Which biaxial strain in its plane gives LiBiBr4 (single layer) a mean nearest-neighbour distance of 2.7705 Å, within 0.0010 Å? Runs with PET-OMAD-S in UPET settle the question. Calculations are available only at the following settings: -0.5, 0, +0.5 and +1 %.

A first run is made at 0 %. It gives 2.7776 Å.

Because stretching a crystal usually moves its atoms apart and the value so far is too high, -0.5 % is the setting to try next. It gives 2.7708 Å.

With this value inside the tolerance, the search is complete after two runs.